The task is to find the share of Sb replaced by As at which Al3GaSb4 (P-43m) has a formation energy of -0.303 eV/atom, to within 0.010 eV/atom. The calculations use PET-OMAD-S in UPET. The choice of settings is limited to 0, 25, 50, 75 and 100 %.

The search begins at 100 %, with a result of -0.398 eV/atom. The first result, taken at an end of the range, was too low. This leaves only one direction open. Running with 75 % gives -0.307 eV/atom. This meets the target of -0.303 eV/atom within the tolerance, and the search stops.